There are 13 crystals that contain sulfur to choose from, and the goal is a mean nearest-neighbour distance of 1.99 Å within 0.02 Å. Candidates are calculated in turn with LDA in VASP.

Here is the mean atomic mass for all candidates, which was known beforehand.

```
candidate           mean atomic mass (u)
LuAlGa2S6 (R3)                      53.4
CdS (zinc blende)                   72.2
SrNbPS6 (P312)                      44.9
Li2SO (P6_3mc)                      15.5
NaNbS2 (P6_3/mmc)                   45.0
Mg4TeSe2S (Amm2)                    51.9
CdPbS2 (P3m1)                       95.9
Sr2TiMnS6 (Fm-3m)                   47.0
Ge2Sb2S5 (Cm)                       61.0
Zn8SeS7 (P3m1)                      51.7
PbS (rock salt)                    119.6
Ca2Mg4Te3S3 (C2/m)                  54.7
Cd3TeS2 (P3m1)                      88.2
```

In earlier results for crystals that contain sulfur, the mean atomic mass and the mean nearest-neighbour distance mostly rise together. A higher mean atomic mass therefore points to a larger mean nearest-neighbour distance, and that guides the choice.

1. For CdS, the first candidate, the result is 2.50 Å.
2. That is too high, so the next pick has a lower mean atomic mass: SrNbPS6, with 44.9 u. It gives 2.33 Å.
3. The last result lies above the target. Going to a lower mean atomic mass, the choice is Li2SO with 15.5 u, giving 1.99 Å.

That matches the target within the tolerance, so the search stops with this crystal.